For Rh3Mo2 (P-3m1), the pressure required to bring the density of states near the Fermi level to 1.303 states/eV per atom, within 0.006 states/eV per atom, was established by a series of WC calculations with FLEUR. All calculations were performed on geometries previously relaxed with PBEsol. The available settings are restricted to 0, 5, 10, 15 and 20 GPa.

At 5 GPa, a value of 1.285 states/eV per atom was obtained. The value was too low. To establish the direction of the change, a further run was carried out at 15 GPa, which gave 1.237 states/eV per atom.

From a straight line through the two most recent points, the target is expected at about 1.2 GPa. The run at 0 GPa, the nearest available setting, yielded 1.314 states/eV per atom. The search ends without a suitable setting. The target of 1.303 states/eV per atom lies between the results for the neighbouring settings 0 GPa and 5 GPa, but neither of them is within the tolerance. The closest result, 1.314 states/eV per atom, is obtained with 0 GPa. Linear interpolation between the two results places the target at approximately 1.9 GPa.